## Lattice thermal conductivity at 300 K of MgCdS2 (P3m1) as a function of strain along [0001] under uniaxial stress

Task: find the strain along [0001] under uniaxial stress at which MgCdS2 (P3m1) has a lattice thermal conductivity at 300 K of 11.57 W/(m K), within 0.05 W/(m K). The runs use PBEsol in VASP 6.6.1. The available settings are -1.5, 0, +1.5 and +3 %, and no others.

The calculation at 0 % comes first. It gives 12.21 W/(m K).

Too high, and one run gives no direction. A second run follows at −1.5 %. It gives 11.57 W/(m K).

This is within the tolerance. The search ends.